Lattice parameter c of CuSn (NiAs type) as a function of share of Cu replaced by Ag

For CuSn (NiAs type), the share of Cu replaced by Ag is sought at which the lattice parameter c equals 5.403 Å to within 0.030 Å. Each run uses HSE06 in the unnamed plane-wave code. The available settings are limited to 0, 33.3, 66.7, 83.3 and 100 %.

We start at 100 %, which gives 5.637 Å.

Settings on only one side remain after the first run, at an extreme setting, returned a value that is too high. Running 66.7 % next gives 5.417 Å. This meets the target of 5.403 Å within the tolerance, and no further runs are needed.